The task is to find, among 15 crystals that contain vanadium, a crystal with a phonon-limited resistivity at 300 K of 34 μΩ cm, give or take 3 μΩ cm. We compute the candidates one by one with PBEsol in the unnamed code.

Earlier calculations give the Drude plasma energy of each candidate. They are listed below.

```
candidate    structure  Drude plasma energy (eV)
VWN2              Imm2                       5.2
V2Si3Ge           Amm2                       4.7
TaV2       cubic Laves                       3.5
VWSiC             Pmm2                       3.5
V2AlC             R-3m                       3.8
TiVC2           P4/mmm                       5.1
ZrVN            P4/nmm                       5.0
V2Pd            P4/nmm                       4.6
VSiGe             I4mm                       4.7
TiVSi4            F222                       3.8
VH2           fluorite                       5.2
TaVN2            P-6m2                       3.0
HfVWC2             R3m                       4.2
TaNbVN3            P-6                       2.8
ZrVWC2             R3m                       4.2
```

Among crystals that contain vanadium, Drude plasma energy and phonon-limited resistivity at 300 K mostly move in opposite directions: a higher Drude plasma energy tends to mean a lower phonon-limited resistivity at 300 K. This guides our choice. First candidate: ZrVN, with 14 μΩ cm. That falls short. A lower Drude plasma energy should help, so we take HfVWC2 with 4.2 eV. It yields 20 μΩ cm. The value is below the target. We move to a lower Drude plasma energy and try V2AlC (3.8 eV), which gives 32 μΩ cm. This is the crystal we wanted. We stop here.